At which share of Se replaced by S does the longitudinal speed of sound of CdSe (zinc blende) come to 3.63 km/s, within 0.03 km/s? The question is addressed by calculations with PBE+D4, carried out in CP2K. Runs can be carried out at 0, 25, 50, 75 and 100 %, and at no other settings.

The search begins at 100 %, where the result is 4.10 km/s. Because the opening run at the extreme end of the range already produced a value above the target, the search could move in one direction only. At 75 % the result was 3.91 km/s. The last step moved in the right direction but not far enough. A run further on, at 50 %, gives 3.77 km/s. According to a linear estimate from the last two runs, the target lies at about 25 %. A run at the nearest available setting, 25 %, gives 3.62 km/s. That value is acceptable, and the search is complete.

All calculations made in the course of the search appear in the following table, in chronological order.

| share replaced (%) | longitudinal speed of sound (km/s) |
|---|---|
| 100 | 4.10 |
| 75 | 3.91 |
| 50 | 3.77 |
| 25 | 3.62 |